### Screening of crystals that contain nitrogen for a prescribed band gap

Sought is the crystal among 12 crystals that contain nitrogen with a band gap of 5.07 eV, within 0.20 eV. The band gap is calculated one candidate at a time with r2SCAN+rVV10 in VASP 6.6.1. The crystal structures were relaxed with PBEsol before these calculations. Known values of the mean atomic mass for all candidates are as follows.

| candidate | mean atomic mass (u) |
|---|---|
| Si3N4 (P6_3/m) | 20 |
| TiCrN2 (P4/mmm) | 32 |
| Sc2Al3GaN6 (Cm) | 27 |
| KSeCN (Pbcm) | 36 |
| Zr2HfTi2N5 (Immm) | 53 |
| ZrSi2N4 (Pm) | 29 |
| TaNb2CN2 (P3m1) | 68 |
| Ga3In2N5 (R3m) | 51 |
| InAlN2 (Cm) | 42 |
| ZrHfTiN3 (P3m1) | 60 |
| Hf2SN2 (P6_3/mmc) | 83 |
| ZrHfTi3N5 (Imm2) | 48 |

Among crystals that contain nitrogen, a higher mean atomic mass has mostly been found together with a smaller band gap in earlier calculations, and the search is guided accordingly. A band gap of 1.18 eV is obtained for Hf2SN2, the first candidate. Too low. A lower mean atomic mass is chosen next, that of InAlN2 (42 u), which yields 1.62 eV. Since the value is too low, Si3N4 is calculated next for its lower mean atomic mass of 20 u. The result is 4.94 eV. With three runs made in total, this crystal is identified as the one sought.